Films with (010) faces: identification of a crystal with a target electron affinity

Among 9 films with (010) faces, one with an electron affinity of 2.611 eV (tolerance 0.060 eV) is sought. Each candidate is calculated in turn at the PBE level in Quantum ESPRESSO 7.5.

Values of band gap for each candidate, from earlier calculations, are listed below.

| candidate | crystal structure | film | band gap (eV) |
|---|---|---|---|
| CsPbI3(010) | Pnma | 4.9 Å | 3.1 |
| Ga4InSb2As3(010) | Imm2 | 4.3 Å | 0.5 |
| GaIn3Sb4(010) | Cm | 9.3 Å | 0.7 |
| Sc5InN6(010) | Cmmm | 13.7 Å | 0.4 |
| CuSbS2(010) | Pnma | 5.7 Å | 0.8 |
| Sc4AlInN6(010) | Cmmm | 13.4 Å | 0.4 |
| Sc2GaN3(010) | Immm | 4.5 Å | 1.4 |
| Cs2BrCl(010) | C2/m | 12.8 Å | 3.8 |
| ScAl3N4(010) | Cm | 8.1 Å | 2.4 |

Earlier results show that electron affinities of films with (010) faces mostly fall as their band gaps rise. The choice of candidates follows this.

The search starts with CuSbS2(010), which gives 4.135 eV. The result exceeds the target. The next candidate has a larger band gap: ScAl3N4(010) (2.4 eV), which gives 2.482 eV. Below target. Next is Sc2GaN3(010), with a smaller band gap (1.4 eV). Result: 2.613 eV. The crystal therefore matches the target, and no further candidates are needed.